The question addressed here is at which biaxial strain in the (001) plane the density of Ni2Cu3 (C2/m) comes to 8.967 g/cm³ within 0.020 g/cm³. Calculations with MACE-MPA-0 in MACE 0.3.16 provide the answer. Calculations are available only at the settings -2, -1, 0, +1 and +2 %.

At 0 %, the initial run gives 8.891 g/cm³. The value obtained so far is too low. Since stretching a crystal usually lowers its density, the next run uses −1 %, which gives 8.975 g/cm³.

The run at −1 % gives 8.975 g/cm³, which meets the target of 8.967 g/cm³. The search required two runs. The runs, interpolated, indicate that 8.967 g/cm³ is met exactly at about −0.90 %.